Goal: a Debye temperature of 194 K, with a tolerance of 10 K. Candidates: 12 crystals of space group C2/m. Method: MACE-MPA-0 in MACE, one crystal per run. Earlier calculations give the mean nearest-neighbour distance of each candidate:

| candidate | mean nearest-neighbour distance (Å) |
|---|---|
| Lu2ScAlO6 | 1.99 |
| YScIn2N4 | 2.31 |
| MnCdTe2 | 2.94 |
| Mg2Ag5 | 2.90 |
| LaYRu4Sb4 | 2.73 |
| NbCo4Mo | 2.53 |
| InNi2 | 2.50 |
| La2AlNiO6 | 2.00 |
| Hf2Ti3NbC6 | 2.22 |
| Nb3CrN4 | 2.14 |
| TaNbSe5 | 2.50 |
| Ba2PbBiO6 | 2.32 |

Among crystals of space group C2/m, those with a larger mean nearest-neighbour distance mostly have a lower Debye temperature, according to earlier results. The choice follows that. To begin, LaYRu4Sb4 was calculated. It gives 234 K. To bring the value down, the next candidate has a larger mean nearest-neighbour distance: Mg2Ag5 (2.90 Å). It returns 227 K. Too high. A crystal with a larger mean nearest-neighbour distance comes next: MnCdTe2, at 2.94 Å. It gives 188 K. That matches 194 K within the tolerance, so this is the crystal.